Using PBE in VASP, I searched for the strain along [0001] under uniaxial stress that brings the volume per atom of Si3C (R3m) to 14.805 Å³, within 0.006 Å³. Runs can be done at -3, -2, -1 and 0 % and at no other setting.

The search began at −1 %, with a result of 14.792 Å³. The current value is too low. Stretching a crystal usually gives it more volume, so I chose 0 % as the next setting. It gave 14.824 Å³. This search ended without a match. −1 % and 0 % are next to each other among the available settings, and their results enclose 14.805 Å³, yet both fall outside the tolerance. I record −1 % as the closest, with 14.792 Å³. Interpolating linearly between them puts the target at about −0.6 %.